In this protocol the biaxial strain in the (001) plane is varied until the volume per atom of ZnF2 (rutile), calculated with PBE in VASP, matches 12.583 Å³ within 0.020 Å³. The setup permits computations at 0, +0.8, +1.6 and +2.4 %, and no further settings are included in the series.

We begin at +0.8 %, where the calculation yields 12.353 Å³. As the current result is too low and stretching a crystal usually gives it more volume, the search continues on the side this indicates, with +2.4 %. That run gives 12.586 Å³.

The target of 12.583 Å³ is thus met within the tolerance, which concludes the search. If the runs are interpolated, the setting at which the value is exactly 12.583 Å³ comes to about +2.379 %.